Goal for C (P6_3/mmc): find the pressure that gives a volume per atom of 8.6 Å³, to within 0.1 Å³. Runs are done in tblite at the GFN1-xTB level. The available settings are 0, 2, 4 and 8 GPa, and no others can be run.

The first setting tried is 4 GPa, which gives 7.8 Å³. So far the value is too low. Known from physics: pressure lowers the volume per atom. Next run uses 0 GPa and gives 8.5 Å³. That is within the tolerance of the target, so the search stops here.